The question for SiC (P3m1) is at which biaxial strain in the (0001) plane its density reaches 3.01 g/cm³, within 0.01 g/cm³. We are answering it with PET-OMat-S calculations in UPET. The available settings are 0, +1, +2 and +3 %, and nothing in between can be run.

At 0 %, the starting point, the result is 3.18 g/cm³. Our current value is too high, and stretching a crystal usually lowers its density. That tells us which side to search, so the next setting was +2 %, giving 3.06 g/cm³. The linear estimate from the two most recent runs is about +2.8 %, so we went to the nearest available setting, +3 %. That gives 3.01 g/cm³. This is close enough to the target of 3.01 g/cm³, and we stop after three runs.